Using r2SCAN in the unnamed code, the formation energy is calculated for one candidate after another, in order to find which of 13 crystals that contain iridium reaches -0.72 eV/atom within 0.03 eV/atom. Already known for all candidates is the mean atomic mass, listed in the table below.

```
candidate           mean atomic mass (u)
IrGe (C2/m)                          132
AuIr (WC type)                       195
IrRu (WC type)                       147
AgIr2W (P4/mmm)                      169
HfMnIrGe (F-43m)                     125
Hf4Ti3IrSi8 (Pm)                      80
IrRu3O8 (Immm)                        52
TiZnIr2 (Heusler)                    124
ZrMnIrGe (F-43m)                     103
Ni2PdIrSi2Ge2 (Pm)                    77
In2CuIr (P4/mmm)                     121
Ta2CuIr (I4/mmm)                     154
Hf2Pt3Ir3B2 (P4mm)                   154
```

Since earlier results for crystals that contain iridium show that a higher mean atomic mass mostly accompanies a higher formation energy, this relation serves as a guide in choosing among the candidates. Starting with AuIr, the calculated formation energy is 0.45 eV/atom. To lower the result, the search moves to a lower mean atomic mass: Hf4Ti3IrSi8, with 80 u, gives -0.72 eV/atom. The result matches the target of -0.72 eV/atom within the tolerance, so this crystal is the one looked for, found after two runs.